The task is to find, among 11 crystals with the Heusler structure, one with a maximum zone-centre phonon frequency without LO shift of 344.9 cm⁻¹ ± 8.0 cm⁻¹. Candidates are calculated one after another with r2SCAN in GPAW.

The volume per atom of each candidate is known from earlier calculations and is listed in the table below.

| candidate | volume per atom (Å³) |
|---|---|
| Li2CdSn | 18.69 |
| TiFe2Sn | 13.51 |
| LiIn2Pd | 17.60 |
| LiSnPb2 | 26.98 |
| LiAl2Ir | 13.58 |
| LiCrRu2 | 12.20 |
| MnCo2Si | 10.98 |
| LiAl2Pd | 14.00 |
| LiGa2Pd | 14.25 |
| NaLi2As | 16.48 |
| LiPdSn2 | 19.10 |

In earlier results for crystals with the Heusler structure, those with a larger volume per atom mostly had a lower maximum zone-centre phonon frequency without LO shift. This trend is used to decide which candidate to try next.

The first candidate is LiSnPb2, with a maximum zone-centre phonon frequency without LO shift of 142.5 cm⁻¹. The value is too low. We move to a smaller volume per atom and take LiIn2Pd (17.60 Å³), which gives 310.9 cm⁻¹. A linear estimate from the last two results places the target near a volume per atom of 15.71 Å³. The closest remaining candidate is NaLi2As, with 16.48 Å³, which yields 333.4 cm⁻¹. Joining the last two results by a straight line gives a volume per atom of roughly 15.91 Å³ for the target. The nearest candidate left is LiGa2Pd (14.25 Å³), and it gives 353.8 cm⁻¹. The search is concluded at this step. Given the rule that guided it and the values obtained, the volume per atom sought lies between 14.25 Å³ and 16.48 Å³. Among the candidates that have not been tried, there is none in this range. For comparison, the closest result was that of LiGa2Pd, at 353.8 cm⁻¹, after four runs in total.